The question is which of 8 crystals that contain silver has a band gap of 0.612 eV, within 0.030 eV. I calculated the band gap for one candidate at a time, with PBE+rVV10L in VASP. I took structures that had already been relaxed with r2SCAN. This table lists the known mean atomic mass of every candidate.

| candidate | structure | mean atomic mass (u) |
|---|---|---|
| Ag5PS4 | Cmc2_1 | 69.86 |
| VAg3O4 | I-42m | 54.82 |
| AgW | Pmma | 145.86 |
| AgMo | Pmma | 101.91 |
| Ag5SbS4 | Cmc2_1 | 78.94 |
| NbAg | Pmma | 100.39 |
| Ag2SnBr6 | Fm-3m | 90.43 |
| Ag10SbPS8 | Cm | 74.40 |

Earlier results for crystals that contain silver show that those with a higher mean atomic mass mostly have a smaller band gap. I used that to choose among the candidates.

The search began with Ag5PS4. That gives 0.777 eV.

Too high, so I picked Ag5SbS4, whose mean atomic mass is higher at 78.94 u. Its result is 0.620 eV.

That matches the target of 0.612 eV. The search ends with this crystal, after two runs.